### Control of the lattice parameter a of Zn2InCuSe4 (I-42m) by way of the pressure

For Zn2InCuSe4 (I-42m), the lattice parameter a is to be brought to 5.647 Å, within 0.003 Å, by varying the pressure. Calculations with PET-MAD-S 1.6+D3(BJ) in UPET 0.3.1 supply the values. Results can be obtained at 0, 0.5, 1, 1.5 and 2 GPa, but not at intermediate settings.

Starting at 0 GPa, the calculation returns 5.694 Å. The value so far is too high. Since pressure usually shortens the lattice parameters, the next setting is 0.5 GPa. It gives 5.678 Å. By a linear estimate from the two most recent runs, the target lies at about 1.47 GPa. At 1.5 GPa, the nearest available setting, the result is 5.648 Å. With the target at 5.647 Å, the result falls within the tolerance. The search therefore stops.